# Ge7Sn (P3m1): biaxial strain in the (0001) plane required for a given volume per atom

At which biaxial strain in the (0001) plane does the volume per atom of Ge7Sn (P3m1) come to 24.135 Å³, within 0.080 Å³? This is determined by calculations with LDA in the unnamed plane-wave code. Only 0, +1, +2 and +3 % are available as settings for the runs.

At 0 %, the first calculation yields 23.579 Å³. The result so far is too low, and stretching a crystal usually gives it more volume. On that basis the search continues with +1 %, which returns 23.942 Å³. The last two runs, joined by a straight line, point to roughly +1.5 %. Run at +2 %: 24.332 Å³. The target of 24.135 Å³ lies between the results for +1 % and +2 %, which are neighbouring settings, but neither result falls within tolerance. The closest is +1 %, at 23.942 Å³. Linear interpolation between the two reaches the target at about +1.5 %. The search ends without a matching setting.